The question addressed was at which pressure the lattice parameter b of Na6CdSn2 (C2/m) attains 5.257 Å, within 0.010 Å. It was answered by r2SCAN calculations performed with VASP. The accessible settings are restricted to 0, 2, 4 and 6 GPa, and no runs are possible at any other value.

At 0 GPa, a value of 5.457 Å was obtained in the first run. A value that is too high has been obtained up to this point. Since pressure usually shortens the lattice parameters, the setting 4 GPa is selected next, and the result is 5.250 Å. This lies within the tolerance, and the search is ended. Interpolation between the runs places the exact target of 5.257 Å at about 3.86 GPa.